The task is to find the strain along [010] under uniaxial stress at which Al2InSbAs2 (Imm2) has a minimum direct gap of 1.153 eV, to within 0.005 eV, using calculations with LAK in VASP 6.6.1. Before these calculations, all structures were relaxed with a different method, PBEsol. For this task, the runs have been set up at -0.8, 0, +0.8 and +1.6 % and at no other settings.

A first run at 0 % gives a value of 1.186 eV.

That is above the target, but one point is not enough to know in which direction to move. A second run at +1.6 % gives 1.109 eV.

The linear estimate based on the last two runs is about +0.69 %. Since +0.8 % is the nearest setting we have, we run there and find 1.151 eV.

This lies within the tolerance of the target, so the search ends here.